We look for the shear strain between [001] and [010] at which the mean nearest-neighbour distance of Ta3Nb2Ru5 (P2/m) equals 2.6260 Å, allowing a tolerance of 0.0020 Å. The answer comes from calculations with PBE in Quantum ESPRESSO 7.5. Keep in mind that runs exist only for 0, +2.25, +4.5 and +6.75 %, so the answer must be one of these settings.

A first calculation at 0 % yields 2.6595 Å.

The search began at one boundary of the settings, where the value proved too high. Moving to the only side left, it tries +4.5 % and finds 2.6264 Å. That result is close enough to the target of 2.6260 Å, and no further runs are needed.